## WMoS4 (P-3m1): the biaxial strain in the (0001) plane required for a given band gap

It was to be found at which biaxial strain in the (0001) plane the band gap of WMoS4 (P-3m1) comes to 0.524 eV, within 0.010 eV. For this, calculations were run with GFN1-xTB in tblite 0.8.0. Runs can only be carried out at the following settings: 0, +0.5, +1 and +1.5 %.

First, a run at 0 % was made, giving 0.713 eV. Since the first run already used an extreme setting and its value came out too high, the search could only continue in one direction. The next run was made at +0.5 %, which gave 0.614 eV. By a linear estimate through the last two runs, about +0.95 % would be needed. At +1 %, the nearest setting available, 0.519 eV was obtained. The tolerance is met by this value, so the search was concluded.